The task in this entry is to find the share of Al replaced by In at which the Poisson's ratio of AlP (zinc blende) comes to 0.283, with a tolerance of 0.001. I use PBEsol in GPAW 26.7.0. For this question I am restricted to runs at 0, 25, 50, 75 and 100 %.

I start at 100 % and obtain 0.293.

The first run used a setting at one end of the available range, and its result was too high. Only the settings on one side of it are left, so I run 75 % next. It gives 0.291.

The direction was right but the step too short. At 25 %, further on, the result is 0.283.

With this value inside the tolerance, the search is complete after three runs.